Finding the right pressure for a chosen mean nearest-neighbour distance in ZrMoS4 (P2/m)

We set out to find which pressure gives ZrMoS4 (P2/m) a mean nearest-neighbour distance of 2.449 Å, within 0.001 Å, by calculating with rev-vdW-DF2 in VASP. Only certain settings are open to the calculations here, namely 0, 2, 4 and 8 GPa.

Starting at 0 GPa, we obtain 2.465 Å. At this point the value is too high. It is well established that pressure usually brings the atoms closer together, so 2 GPa is the sensible next step. It gives 2.457 Å. On a straight line through the last two points, the target falls at about 4.0 GPa. The closest setting we can use is 4 GPa, and it yields 2.449 Å. That meets the target: at 4 GPa, the result is 2.449 Å, close enough to 2.449 Å, after three runs.

Below, the runs are listed one by one, in the same order as they were performed.

| pressure (GPa) | mean nearest-neighbour distance (Å) |
|---|---|
| 0 | 2.465 |
| 2 | 2.457 |
| 4 | 2.449 |